The question addressed here was at which strain along [100] under uniaxial stress the uniaxial stress of CuInS2 (P-4m2) would equal 0.7 GPa to within 0.1 GPa. It was answered with PBE calculations in CP2K 2026.2. The grid of settings comprised -2, -1, +1 and +2 % only.

The search began at −2 %, where the value was −1.5 GPa. Because more stretching needs more tensile stress, and the result up to that point was too low, +1 % was chosen next. It gave 0.7 GPa. The result met the target of 0.7 GPa within the tolerance, so no further runs were made.